Finding a match for a specified product of resistivity and mean free path among crystals of two elements

We searched among 8 crystals of two elements for one with a product of resistivity and mean free path of 9.9 ×10⁻¹⁶ Ω m², within 0.3 ×10⁻¹⁶ Ω m², calculating the product of resistivity and mean free path with WC in SIESTA 5.4.2 for one candidate at a time. All calculations were performed on structures that had previously been relaxed with PBEsol.

The candidates and their Fermi velocity, taken from earlier calculations, are summarised in the following table.

```
candidate	mean Fermi velocity (×10⁵ m/s)
Cu2Ru (Immm)	3.69
CuRu (WC type)	3.72
Cu2Rh (Immm)	3.12
Li2Pt (P6/mmm)	8.19
AlRu (WC type)	6.08
Cu2Ag (Immm)	10.91
Li2Pd (P6/mmm)	8.62
Li2Ag (P6/mmm)	8.00
```

Earlier results for crystals of two elements link a higher Fermi velocity to a larger product of resistivity and mean free path in most cases, and this tendency served as a guide in choosing among them. The initial calculation, for Cu2Rh, gives 7.3 ×10⁻¹⁶ Ω m². As the value lies below the target, the search continued with AlRu, which has a higher Fermi velocity of 6.08 ×10⁵ m/s and gives 7.8 ×10⁻¹⁶ Ω m². This is below the target, so we turned to a crystal with a higher Fermi velocity, namely Li2Ag (8.00 ×10⁵ m/s), which gives 10.1 ×10⁻¹⁶ Ω m². Its value matches the target of 9.9 ×10⁻¹⁶ Ω m² within the tolerance, so this is the crystal that was sought.